Locating a target heat capacity at 300 K within crystals that contain strontium

The heat capacity at 300 K of 11 crystals that contain strontium is computed candidate by candidate at the PET-OMAD-S level in UPET until a value of 23.21 J/(K·mol of atoms) within 0.20 J/(K·mol of atoms) is obtained.

Below, the candidates are given with the volume per atom known from earlier calculations.

| candidate | volume per atom (Å³) |
|---|---|
| Sr2H2BrCl (P4mm) | 19.88 |
| SrCd2As2 (P-3m1) | 25.03 |
| SrB6 (Pm-3m) | 10.39 |
| Ba3SrLi4P4 (C2/m) | 23.99 |
| SrSi2 (P4_332) | 22.78 |
| SrPb3S4 (Pm-3m) | 25.96 |
| SrAl2Si2 (P-3m1) | 22.13 |
| SrCa2BiN (P4/mmm) | 24.41 |
| Sr6BiSbN2 (Fm-3m) | 27.32 |
| BaSrLi2P2 (Imm2) | 23.23 |
| SrPd5 (P6/mmm) | 18.08 |

Earlier results for crystals that contain strontium show that a larger volume per atom mostly goes with a higher heat capacity at 300 K, and this trend is used to guide the choice of candidates.

The first candidate, Sr2H2BrCl, yields a heat capacity at 300 K of 19.30 J/(K·mol of atoms). A larger volume per atom is sought next because the value is too low, and SrPb3S4, with a volume per atom of 25.96 Å³, gives 25.05 J/(K·mol of atoms). From a straight line through the two most recent results, a volume per atom of about 24.01 Å³ is expected to meet the target. Ba3SrLi4P4 (23.99 Å³) comes closest among those left and gives 23.25 J/(K·mol of atoms). This crystal is therefore the one sought, and the search was ended after three runs.